The aim was to find the share of Ti replaced by Zr at which the lattice parameter a of TiOs (CsCl type) came to 4.593 Å, within 0.010 Å. The runs used PBEsol in ABINIT. Only a fixed set of settings was available for the simulations: 0, 33.3, 66.7 and 100 %.

At 66.7 %, the starting point, the result was 4.506 Å.

Since the result fell short and a single run said nothing about the direction, 100 % was tried next. It gave 4.590 Å.

This result fell within the tolerance, so no further runs were needed. In all, the search took two runs.